# Locating a prescribed mean nearest-neighbour distance within crystals that contain cobalt

This search runs through 11 crystals that contain cobalt one at a time, calculating the mean nearest-neighbour distance with PBEsol in VASP, until one gives 2.6348 Å within 0.0080 Å.

Known beforehand for all candidates is the mean atomic mass, given here:

```
candidate      structure  mean atomic mass (u)
TiAl2Co3           P-3m1                  46.4
Hf2Co       antifluorite                 138.6
AlCoRh              P3m1                  62.9
CoCuAu4Sn2          I4mm                 143.5
Al3CoPt4            P3m1                 115.0
Co2Rh2Ru          I4/mmm                  85.0
Al3CoNiCu           P3m1                  43.7
Co2Rh          CdI2 type                  73.6
InCo2CuO4           C2/m                  45.0
AlCo                P3m1                  43.0
LaCoSi2             Cmcm                  63.5
```

Earlier results for crystals that contain cobalt show that those with a higher mean atomic mass mostly have a larger mean nearest-neighbour distance. This guides the choice of candidates.

The first candidate is TiAl2Co3. Its mean nearest-neighbour distance comes out as 2.4696 Å.

The value is too low. The candidate Co2Rh has a higher mean atomic mass, 73.6 u, and its result is 2.4670 Å.

Contrary to the rule of thumb, Co2Rh lies further from the target. Factors other than the mean atomic mass play a part. The search goes on. Since the value is below the target, the search moves to a higher mean atomic mass. Al3CoPt4, at 115.0 u, yields 2.5331 Å.

Below target, so the next candidate is Hf2Co, with a higher mean atomic mass of 138.6 u. It gives 2.6362 Å.

This matches 2.6348 Å within the tolerance. The search ends here.